Calculations with HSE06 in the unnamed code are used to find at which biaxial strain in the (001) plane the minimum direct gap of TiO2 (I4_1/amd) equals 3.840 eV, within 0.008 eV. All structures used here had previously been relaxed with PBEsol. Calculations are available only at 0, +1, +2 and +3 %.

A first run at 0 % yields 4.008 eV. At the first setting, which lies at the edge of the range, the value was too high. The search continues on the only side left, with +2 %, and the result is 3.892 eV. A straight line through the last two runs reaches the target at about +2.9 %. The nearest available setting is +3 %, which gives 3.845 eV. That is close enough to the target of 3.840 eV, and the search stops here.